Target: mean nearest-neighbour distance of GaAlSb2 (P-4m2) equal to 2.59 Å, tolerance 0.01 Å. Variable: pressure. Method: PET-OMAD-S+D3(BJ). Program: UPET 0.3.1. Runs are available only at the following settings: 0, 2, 4 and 6 GPa.

First run: setting 0 GPa, result 2.62 Å. Because pressure usually brings the atoms closer together, and the value obtained so far is too high, the search moves to 2 GPa. This run gives 2.59 Å. The result agrees with the target of 2.59 Å within the tolerance. The search is complete after two runs.